For ZnSnO3 (C2/m), the pressure is sought that brings the band gap to 0.56 eV, within 0.01 eV, using PBEsol calculations in CP2K 2026.2. Before these calculations, all structures had been relaxed with PBE. Only the settings 0, 1.5, 3 and 6 GPa can be computed.

Run one, at 6 GPa: 0.69 eV. An extreme setting was tried first and returned a value above the target. The search continues on the one side left, with 3 GPa, which gives 0.60 eV. By a linear estimate the target lies at about 1.7 GPa. The run at 1.5 GPa, the nearest setting, gives 0.55 eV. The value falls within the tolerance, and no further runs are needed.